## WSi2 (I4/mmm): pressure against isotropic strain

At what isotropic strain does the pressure of WSi2 (I4/mmm) equal 28.1 GPa to within 10.0 GPa? This is determined by PBE calculations in the unnamed code. Calculations are available only at the following settings: -5.62, -0.86, +1.31, +2.03, +2.24 and +4.34 %.

The first run, at +2.24 %, gives -12.5 GPa. It is known that compressing the lattice raises the pressure. With the present value too low, the next run uses +1.31 % and gives -7.8 GPa. From the last two runs a linear estimate gives about -5.79 %, so the next run is at -5.62 %, the nearest setting to it. It returns 55.4 GPa. Assuming a straight line through the last two results, the target lies near -2.63 %. The run is made at the closest available setting, -0.86 %, and gives 6.0 GPa. The search ends without a setting within the tolerance. The neighbouring settings -5.62 % and -0.86 % give results on either side of 28.1 GPa. The nearest result is that of -0.86 %, 6.0 GPa. A straight line between the two results gives the target at approximately -2.99 %.